Which of the crystals that contain gallium has the wanted formation energy

Goal: a formation energy of −0.225 eV/atom, to within 0.030 eV/atom. The candidates are 10 crystals that contain gallium. PET-MAD-S 1.6 calculations in UPET 0.3.1 are run for one at a time.

Earlier calculations give the mean nearest-neighbour distance of each candidate. The table lists them.

```
candidate          mean nearest-neighbour distance (Å)
Ga2PN (Pmc2_1)                                    2.07
GaIn5As3P3 (Cm)                                   2.52
Ga3InAs4 (Cm)                                     2.48
AlGa4As5 (I-4m2)                                  2.46
YScGa2N4 (R3m)                                    2.21
GaAuTe2 (I-42d)                                   2.67
YGaN2 (P3m1)                                      2.02
Al3GaInSb5 (Cm)                                   2.68
Y4AlGaIn4N10 (Pm)                                 2.24
Sc3GaIn2N6 (Cm)                                   2.06
```

The choice is guided by earlier results. In crystals that contain gallium, a larger mean nearest-neighbour distance mostly comes with a higher formation energy.

Candidate one is Ga2PN. Its calculated formation energy is −0.413 eV/atom. This falls short. A larger mean nearest-neighbour distance should help, so YScGa2N4 is tried. Its mean nearest-neighbour distance is 2.21 Å, its result −1.068 eV/atom. YScGa2N4 did not follow the trend. Its result lies further from the target. Clearly mean nearest-neighbour distance is only part of the picture. The search goes on. Since the result is below the target, I moved to a larger mean nearest-neighbour distance and took Al3GaInSb5 (2.68 Å), which gave −0.246 eV/atom. The result matches −0.225 eV/atom within the tolerance. The search among the crystals stops here.